The formation energy of crystals that contain hafnium: locating a chosen value

Among 9 crystals that contain hafnium, the aim is to find one with a formation energy of -0.8601 eV/atom, within 0.1000 eV/atom, by calculating the formation energy with PBEsol in GPAW for one candidate after another. Listed below is the mean atomic mass of every candidate, which is known in advance.

```
candidate,structure,mean atomic mass (u)
ZrHfV2O8,C222,42
HfVSi,P4/nmm,86
Ba3Hf2SnO9,P4/mmm,69
SrHfZn2Cd2Sb4,P2/m,111
Hf3TiSi2Ge2,Fmmm,98
Y2HfTiO7,Cm,47
HfMoN,Pmn2_1,96
Hf2TiVO8,Cm,49
KHf2TiO6,Amm2,54
```

Earlier results for crystals that contain hafnium show that those with a higher mean atomic mass mostly have a higher formation energy, which guides the choice among these candidates.

The first candidate is Hf2TiVO8, and its formation energy comes out as -3.0513 eV/atom. With the result below the target, HfMoN is chosen for its higher mean atomic mass of 96 u. It gives -0.9298 eV/atom. The crystal thus meets the target within the tolerance, and the search ended.